Finding among films with (11-20) faces a crystal with a given ionisation energy

Which of 11 films with (11-20) faces has an ionisation energy of 5.08 eV, within 0.07 eV? The ionisation energy is calculated for one candidate at a time with PBE in SIESTA. Previous calculations have determined the band gap of each candidate. These values are collected in the table below.

| candidate | crystal structure | film | band gap (eV) |
|---|---|---|---|
| Ga2SiTe(11-20) | P3m1 | 4.1 Å | 1.47 |
| BeGeAs2(11-20) | R3m | 3.9 Å | 1.06 |
| In2TeC(11-20) | R3m | 8.0 Å | 0.68 |
| CdHg2Te2S(11-20) | P3m1 | 4.5 Å | 1.87 |
| Na3Ag2Cl5(11-20) | R-3m | 4.0 Å | 3.34 |
| InCuSeS(11-20) | R3m | 4.0 Å | 1.53 |
| LaCuO2(11-20) | R-3m | 7.6 Å | 2.30 |
| MgZn2CdS4(11-20) | P3m1 | 6.0 Å | 2.73 |
| GaCuSeS(11-20) | P3m1 | 5.9 Å | 0.82 |
| SnGeSiC(11-20) | P3m1 | 7.5 Å | 0.21 |
| GaInSbP(11-20) | P3m1 | 8.5 Å | 1.02 |

The choice of candidates is guided by earlier results for films with (11-20) faces: there, a larger band gap mostly comes with a higher ionisation energy.

For the first candidate, InCuSeS(11-20), the calculation gives 5.48 eV. The result is above the target. The search therefore moves to a crystal with a smaller band gap, GaInSbP(11-20) (1.02 eV), which gives 4.71 eV. The last two results, joined by a straight line, meet the target at a band gap of about 1.27 eV. Of the remaining crystals, Ga2SiTe(11-20) (1.47 eV) is closest. It gives 5.07 eV. The search is complete after three runs, because this crystal matches the target within the tolerance.